# Finding a crystal with a set formation energy among crystals that contain zirconium

We searched 14 crystals that contain zirconium for one with a formation energy of -2.527 eV/atom (within 0.100 eV/atom). Candidates were calculated one after another with PBEsol in VASP.

Values of mean nearest-neighbour distance for all candidates were available from earlier calculations:

| candidate | structure | mean nearest-neighbour distance (Å) |
|---|---|---|
| CaSc2ZrO6 | P2_1/c | 2.0558 |
| Zr3AlN | Pm-3m | 2.3945 |
| ZrH | P4_2/mmc | 2.0256 |
| Zr2ZnAl2Ni | C2/m | 2.5547 |
| Ba2Zr2Ni3O8 | I4/mmm | 2.0934 |
| KLaZr2O6 | Pmm2 | 2.1774 |
| Zr2HfPb3O9 | P3m1 | 2.1078 |
| Zr3SnO8 | R-3 | 2.0840 |
| NaLaZrHfO6 | Cm | 2.1287 |
| ZrCu5 | F-43m | 2.5310 |
| ZrGe3O8 | P2/m | 1.9170 |
| Zr3HfS8 | Pmm2 | 2.5275 |
| ZrNb3C2N2 | P-3m1 | 2.2110 |
| Sr2ZrPbO6 | Pmm2 | 2.1698 |

For crystals that contain zirconium, earlier results indicated that the formation energy is mostly higher where the mean nearest-neighbour distance is larger. The choice was guided by this. We started with Zr3HfS8, which gave -1.392 eV/atom. Too high. The next candidate, Zr3AlN, had a smaller mean nearest-neighbour distance of 2.3945 Å and came out at -0.983 eV/atom. The result of Zr3AlN moved away from the target despite its mean nearest-neighbour distance, so the rule of thumb did not hold here. We continued. Since the result was too high, we chose Zr2HfPb3O9, with a smaller mean nearest-neighbour distance (2.1078 Å). Its result was -2.602 eV/atom. That matched the target of -2.527 eV/atom, and no further crystals were checked.